It is to be determined at which share of Cd replaced by Mg the volume per atom of CdO (zinc blende) is 11.8 Å³, with a tolerance of 0.2 Å³. PBE+D3(BJ) calculations in VASP 6.6.1 are used for this. Only the settings 0, 25, 50, 75 and 100 % are available for the runs.

A first run was made at 25 %, giving 15.3 Å³. The result is too high. Since one run does not show which way to go, a second run was made at 75 %, giving 12.9 Å³. Drawing a straight line through the last two results gives about 98 % for the target. At 100 %, the nearest setting available, 11.9 Å³ was found. The tolerance is met, so the search is ended here.

The table below lists every run described above, in chronological order.

| share replaced (%) | volume per atom (Å³) |
|---|---|
| 25 | 15.3 |
| 75 | 12.9 |
| 100 | 11.9 |